### Finding a target density among crystals that contain gold

Among 10 crystals that contain gold, a density of 15.6 g/cm³ (tolerance 0.2 g/cm³) is sought. Each candidate is calculated in turn with WC using GPAW.

For all candidates, the mean atomic mass is known beforehand:

<table>
<tr><th>candidate</th><th>mean atomic mass (u)</th></tr>
<tr><td>AuSi (NiAs type)</td><td>112.53</td></tr>
<tr><td>Au7Sn (Fm-3m)</td><td>187.19</td></tr>
<tr><td>TiInAu (half-Heusler)</td><td>119.89</td></tr>
<tr><td>MgAu3 (Cu3Au type)</td><td>153.80</td></tr>
<tr><td>AuSn (rock salt)</td><td>157.84</td></tr>
<tr><td>GaAuSe2 (I-42d)</td><td>106.16</td></tr>
<tr><td>LuAuSn (half-Heusler)</td><td>163.55</td></tr>
<tr><td>AuSn (P6_3/mmc)</td><td>157.84</td></tr>
<tr><td>Au2Pb (cubic Laves)</td><td>200.38</td></tr>
<tr><td>AuSn (CsCl type)</td><td>157.84</td></tr>
</table>

Among crystals that contain gold, a higher mean atomic mass mostly goes with a higher density, according to earlier results. The search uses this.

First calculated: AuSn (rock salt), at 11.6 g/cm³. This is too low, so the next candidate has a higher mean atomic mass: Au2Pb, with 200.38 u. It gives 15.6 g/cm³. This is the crystal that was looked for, after two runs.